**Which of the crystals of space group R3c has the minimum direct gap we want?**

There are 10 crystals of space group R3c to choose from, and the target is a minimum direct gap of 0.92 eV, within 0.10 eV. Each candidate gets its own LDA calculation in SIESTA. These values rest on structures that had already been relaxed with a different method, PBE. Known values of mean atomic mass for all candidates are collected below.

```
candidate  mean atomic mass (u)
AlBiO3                    56.79
ScInO3                    41.55
MgZrO3                    32.71
ScBiO3                    60.39
LiTaO3                    47.18
LiNbS3                    39.21
BiFeO3                    62.56
ScGaO3                    32.54
ScAlO3                    23.99
YScO3                     36.37
```

A useful pattern holds for crystals of space group R3c in earlier results: a higher mean atomic mass mostly comes with a smaller minimum direct gap.

A calculation for ScBiO3 opens the search and yields 3.14 eV. Since the value is above the target, BiFeO3 follows, its mean atomic mass of 62.56 u being higher. It returns 0.87 eV. This crystal fits, and the search ends here.